Question: which of these 10 crystals of space group Pn-3m reaches an elastic constant C11 of 108.4 GPa, within 3.0 GPa? I answer it by calculating candidates one by one with PET-MAD-S 1.6 in UPET. Here is the mean nearest-neighbour distance of each candidate as known from earlier calculations.

| candidate | mean nearest-neighbour distance (Å) |
|---|---|
| Ag2O | 2.06 |
| Hg3P2 | 2.72 |
| Cu2O | 1.84 |
| Hg3Bi2 | 3.03 |
| Ag2S | 2.35 |
| Au2O | 2.05 |
| In2O | 2.16 |
| Au2S | 2.29 |
| Hg3As2 | 2.81 |
| Na2O | 2.15 |

I choose using a trend from earlier results for crystals of space group Pn-3m: where the mean nearest-neighbour distance is larger, the elastic constant C11 is mostly lower.

The first candidate is Hg3P2. Its elastic constant C11 is 65.5 GPa. The result is below the target. Next I try Au2S, whose mean nearest-neighbour distance is smaller (2.29 Å), and obtain 73.3 GPa. To bring the value up I need a smaller mean nearest-neighbour distance, so I calculate Cu2O (1.84 Å) and find 145.8 GPa. I draw a straight line through the last two results. It meets the target at a mean nearest-neighbour distance near 2.07 Å, so I take Ag2O, with 2.06 Å, and get 82.4 GPa. A straight line through the last two results puts the target at a mean nearest-neighbour distance of about 1.97 Å. Of the crystals left, Au2O comes nearest (2.05 Å), and it gives 107.0 GPa. This crystal is the answer, and I need no further candidates.